**What biaxial strain in the (001) plane gives PaYO4 (I4_1/amd) the minimum direct gap we want?**

At which biaxial strain in the (001) plane does the minimum direct gap of PaYO4 (I4_1/amd) reach 2.97 eV, give or take 0.02 eV? Calculations with PBEsol in the unnamed code can answer that. The possible settings are 0, +1.5, +3 and +4.5 %. Runs at other values are not an option.

We start at 0 % and get 3.11 eV. The opening run sat at one end of the range of settings, and its value was too high. With only one direction left to explore, we move to +3 %, which produces 2.82 eV. A straight line through the last two runs reaches the target at about +1.4 %. The nearest available setting is +1.5 %, which gives 2.97 eV. This is close enough to the target of 2.97 eV, and the search stops.